# Reaching a chosen volume per atom in Al4SbAsN2 (P3m1) by adjusting pressure

We want to find the pressure at which Al4SbAsN2 (P3m1) attains a volume per atom of 13.6 Å³, to within 0.1 Å³. This is done with a series of calculations using PBEsol in VASP. A run is possible at each of 0, 5, 10, 15 and 20 GPa, and these are the only settings we can use.

The search opens with a run at 0 GPa, and the result is 15.9 Å³. The result up to this point is too high. It is known that pressure lowers the volume per atom, so the setting has to be shifted accordingly, and with 5 GPa the calculation gives 15.0 Å³. The linear estimate based on the two most recent runs is about 12.8 GPa. Since 15 GPa is the nearest setting available, we calculate there and find 14.0 Å³. From the last two points, a straight line hits the target at about 19.0 GPa. Running at 20 GPa, as close as the settings allow, yields 13.6 Å³. With this result inside the tolerance, the search stops, having taken four runs in total.

To close this part, the table below summarizes every run in the sequence in which it was carried out.

```
pressure (GPa)	volume per atom (Å³)
0	15.9
5	15.0
15	14.0
20	13.6
```